Searching over the thickness of a film with (010) faces for a target minimum direct gap in KCSN (Pbcm)

The task is to find the thickness of a film with (010) faces at which KCSN (Pbcm) has a minimum direct gap of 4.144 eV, within 0.002 eV. The calculations are carried out with PBEsol in VASP 6.6.1. Calculations can only be run at the following settings: 6.6, 9.9, 13.1 and 16.4 Å.

A first run at 6.6 Å yields 4.335 eV. At the extreme setting the value is too high. With no setting further out to try, the search has to continue on the opposite side, and 13.1 Å is the next candidate. Its result is 4.150 eV. That moved the value the right way, though not far enough. Going further, to 16.4 Å, gives 4.144 eV. As this falls within the tolerance, we stop the search, having made three runs in total.